# Progress on finding a wanted minimum optical phonon frequency among crystals of three elements

We calculate the minimum optical phonon frequency of 12 crystals of three elements one by one with PET-OMat-S+D3(BJ) in UPET until one reaches 64 cm⁻¹ within 2 cm⁻¹. Earlier calculations provide the bulk modulus of each candidate, listed below.

| candidate | structure | bulk modulus (GPa) |
|---|---|---|
| Zn2TeSe | Pm | 54.5 |
| Ba3Se2S | P-6m2 | 39.4 |
| Sn3Se5S | P31m | 38.6 |
| WMo4S10 | Cm | 58.4 |
| Al2SbAs | R3m | 61.1 |
| Al5Sb3Te3 | Pmm2 | 39.1 |
| InAgCl4 | C2/m | 18.2 |
| Mg2SnBr6 | C2/m | 16.9 |
| AlGa4As5 | Cm | 67.8 |
| Ge3Sn3N8 | Imm2 | 186.3 |
| Ga5CuS8 | P-42m | 50.9 |
| Mg4Te3Se | P-43m | 40.5 |

The choice follows a trend from earlier results for crystals of three elements: where the bulk modulus is higher, the minimum optical phonon frequency is mostly higher. Our first calculation, for Sn3Se5S, yields a minimum optical phonon frequency of 61 cm⁻¹. We are below the target and move to a higher bulk modulus: Mg4Te3Se, at 40.5 GPa, yields 46 cm⁻¹. Mg4Te3Se does not follow the rule of thumb: its result moves away from the target. Other factors besides bulk modulus play a part, and we keep searching. We are below the target and move to a higher bulk modulus: AlGa4As5, at 67.8 GPa, yields 65 cm⁻¹. The result identifies this crystal as the one sought, which completes the search.